# Finding a target ionisation energy among films with (100) faces

This entry follows a search among 13 films with (100) faces for an ionisation energy of 7.6 eV, to within 0.1 eV. Each candidate was calculated in turn with PBEsol in VASP.

Earlier calculations give the following values of band gap for the candidates.

| candidate | crystal structure | film | band gap (eV) |
|---|---|---|---|
| YAlO3(100) | Pnma | 5.3 Å | 3.279 |
| Sc3In2N5(100) | C2/m | 9.3 Å | 0.156 |
| Zn5Se2S3(100) | C2 | 4.3 Å | 2.110 |
| Si2Ge3Sn(100) | I-4m2 | 6.1 Å, H-capped | 0.991 |
| GeO2(100) | P4_32_12 | 7.5 Å | 2.463 |
| TaNO(100) | C2/m | 6.2 Å | 2.346 |
| GaAlN2(100) | Pca2_1 | 8.2 Å | 2.119 |
| Sr2ZnAsP(100) | Cmc2_1 | 4.2 Å | 0.374 |
| BaSrCu2O3(100) | – | 13 Å, Sr at the surface | 1.536 |
| AlGa4N5(100) | I-4 | 3.5 Å | 1.037 |
| GeTe(100) | – | 12 Å, Ge at the surface | 0.451 |
| ZnCdHgTe3(100) | Imm2 | 6.7 Å | 1.148 |
| Te8Se(100) | C2 | 11.1 Å | 0.577 |

Within films with (100) faces, the band gap and the ionisation energy have mostly risen together in earlier results: a larger band gap, a higher ionisation energy. That helps decide where to look. The search begins with Te8Se(100), which gives 4.8 eV. The result lies below the target. We therefore moved to a larger band gap and tried GeO2(100) (2.463 eV), which gives 7.6 eV. That settles it. This crystal is the one looked for, after two runs in total.